For GaAlP2 (P3m1), the question is which thickness of a film with (11-20) faces brings the ionisation energy to 6.01 eV, within 0.01 eV. Runs with HSE06@PBE in GPAW settle it. A word on the structures: they were relaxed with PBEsol before the calculations reported here. For this question the available settings are 5.8, 7.7, 9.6 and 11.5 Å, and the answer must be drawn from among them.

The search starts at 9.6 Å, where the calculation gives 6.09 eV. That lies above the target, but from one point we cannot yet tell the direction. A second run at 5.8 Å gives 6.17 eV. Turning round after a step in the wrong direction, we try 11.5 Å and find 6.01 eV. With this result inside the tolerance, the search is complete. It took three runs.